Screening crystals that contain titanium for a chosen density of states near the Fermi level

I looked among 11 crystals that contain titanium for a density of states near the Fermi level of 0.796 states/eV per atom, within 0.030 states/eV per atom. The density of states near the Fermi level was calculated for one candidate after another, with PBEsol in Elk. Before the calculations, the crystal structures had been relaxed with r2SCAN. Below, each candidate is listed with its known mean atomic mass.

| candidate | mean atomic mass (u) |
|---|---|
| TiVC2 (R-3m) | 30.71 |
| TiWSiC (R3m) | 67.95 |
| TiSi (Cmmm) | 37.98 |
| TiTa (P4/nmm) | 114.41 |
| TiVGe2 (R-3m) | 61.02 |
| TiVSi2 (R-3m) | 38.74 |
| Ti3TaC4 (Pm-3m) | 46.57 |
| Zr2TiTaN2 (Amm2) | 73.21 |
| TiH (P4_2/mmc) | 24.44 |
| Ti5CN4 (I4/m) | 30.74 |
| TiCo2Ir (P4/mmm) | 89.49 |

For crystals that contain titanium, earlier results indicate that a higher mean atomic mass mostly goes with a higher density of states near the Fermi level, and I chose the candidates with this in mind. A first run for Ti5CN4 gives 0.394 states/eV per atom. Too low, so I looked for a higher mean atomic mass and took TiVGe2 (61.02 u). The result is 0.782 states/eV per atom. This crystal meets the target of 0.796 states/eV per atom, and I ended the search here.